To identify the biaxial strain in the plane normal to [001] giving a pressure of 8.3 GPa (tolerance 0.6 GPa) for ZrB2 (P6/mmm), we performed PBE calculations in the unnamed plane-wave code at several settings. Runs are available at -4.52, -3.79, -2.1, -1.77 and -1.61 % and at no other settings.

The initial setting of -3.79 % results in 15.8 GPa. Because stretching a crystal lowers the pressure in it, a result that is too high points towards -2.1 %. The calculation at that setting gives 8.3 GPa. This meets the target within the tolerance, and the search is therefore complete.